Screening of crystals that contain copper for a prescribed mean nearest-neighbour distance

This search determines which of 12 crystals that contain copper reaches a mean nearest-neighbour distance of 2.21 Å within 0.03 Å. The mean nearest-neighbour distance is obtained with PBEsol in the unnamed code, for one candidate per run.

Each candidate is listed with its mean atomic mass, which does not need to be calculated.

```
candidate          mean atomic mass (u)
CuPb3Te2Se2 (Pm)                  137.3
Co9Cu5 (P3m1)                      60.6
InCuSe2 (R-3m)                     84.1
ZnCu2SiS4 (I-4)                    43.6
MgCdCu2O4 (Pm)                     41.0
GaCuS2 (P3m1)                      49.3
Al3CoNiCu (Cmcm)                   43.7
Cu3O4 (Fd-3m)                      36.4
ScGaCu2S4 (I-42m)                  46.3
CuW (Pmma)                        123.7
BaCuO2 (P4/mmm)                    58.2
CoCu5Pt (Cm)                       81.7
```

In earlier results for crystals that contain copper, crystals with a higher mean atomic mass mostly also had a larger mean nearest-neighbour distance, and this is used to direct the search.

The first candidate is Al3CoNiCu. Its mean nearest-neighbour distance is 2.43 Å.

Since the value exceeds the target, the search moves to a lower mean atomic mass. Cu3O4, at 36.4 u, gives 1.93 Å.

A straight line through the last two results puts the target at a mean atomic mass of about 40.5 u. Of the remaining candidates, MgCdCu2O4 (41.0 u) comes nearest. It gives 1.97 Å.

Below target. Selecting a higher mean atomic mass: ZnCu2SiS4, mean atomic mass 43.6 u, result 2.20 Å.

The result agrees with the target of 2.21 Å within the tolerance. This crystal is therefore the one sought, found after four runs.